**Finding the right share of Sn replaced by Bi for a chosen lattice parameter b in SnSeS (Cm)**

The goal is a lattice parameter b of 7.5349 Å for SnSeS (Cm), give or take 0.0050 Å. The question is what share of Sn replaced by Bi gets there. We use PBE+D3(BJ) calculations in VASP 6.6.1 to find out. Runs were possible at a fixed set of settings only. These were 0, 8.33, 12.5 and 25 %.

We start at 12.5 %. The result is 7.5619 Å. The result is above the target. We need a second point to learn the direction. At 0 %, we get 7.5056 Å. Draw a straight line through the last two points. It reaches the target near 6.5 %. At 8.33 %, the nearest option, the result is 7.5379 Å. That is within the tolerance, and the search ends.

Below is a list of every run, from first to last.

| share replaced (%) | b (Å) |
|---|---|
| 12.5 | 7.5619 |
| 0 | 7.5056 |
| 8.33 | 7.5379 |